Aim: among 10 gallium-doped crystals, find one with a substitution energy of −0.6 eV, within 0.1 eV. Candidates are calculated one by one with PET-OMat-S in UPET.

Candidates and their change in volume per atom from prior calculations:

| candidate | crystal structure | defect | change in volume (%) |
|---|---|---|---|
| SiGeSnN4 | P2_1/m | Ga-doped, cell of 28 atoms | −2.02 |
| TiO2 | I4_1/amd | Ga-doped, cell of 30 atoms | 0.37 |
| RbCdF3 | cubic perovskite | Ga-doped, cell of 35 atoms | −2.39 |
| Ni3Si | Cu3Au type | Ga-doped, cell of 32 atoms | 0.73 |
| Ti2NbAl12Mo | Pmmm | Ga-doped, cell of 32 atoms | 0.07 |
| TiSiC2 | P3m1 | Ga-doped, cell of 36 atoms | 0.91 |
| LiAl | I4_1/amd | Ga-doped, −0.75% biaxial strain in the (001) plane, cell of 32 atoms | 1.56 |
| NiCu2SnSe4 | I-4 | Ga-doped, cell of 32 atoms | −1.60 |
| FeNiB2 | Amm2 | Ga-doped, cell of 24 atoms | 2.73 |
| GeSnSe4 | I-4 | Ga-doped, cell of 30 atoms | −2.13 |

Earlier results for gallium-doped crystals show that a larger change in volume per atom mostly goes with a higher substitution energy. This guides the choice of the next candidate.

1. Starting with Ga-doped Ni3Si, the substitution energy comes out as 0.6 eV.
2. The result is too high. The next candidate is Ga-doped Ti2NbAl12Mo, with a smaller change in volume per atom of 0.07 %. It gives 0.0 eV.
3. Since the value is above the target, Ga-doped NiCu2SnSe4 follows, with its smaller change in volume per atom of −1.60 %. It gives −0.4 eV.
4. A smaller change in volume per atom should lower the result. Candidate Ga-doped SiGeSnN4 (−2.02 %) gives −0.6 eV.

This crystal meets the target within tolerance, found after four runs. End of search.